The pressure is sought at which the lattice parameter a of Ta2O5 (I4/mmm) reaches 5.1706 Å, within 0.0010 Å. This is answered by calculations with LDA in SIESTA. The runs are limited to 0, 2.5, 5 and 10 GPa.

The starting point is 0 GPa. There, 5.1963 Å is found. The present value is too high. The side to search is set by a known relation: pressure usually shortens the lattice parameters. Accordingly 5 GPa is used. It yields 5.1782 Å. The last step went the right way, but not far enough. So 10 GPa is tried, further on. It gives 5.1708 Å. This lies within the tolerance of the target. The search is finished after three runs.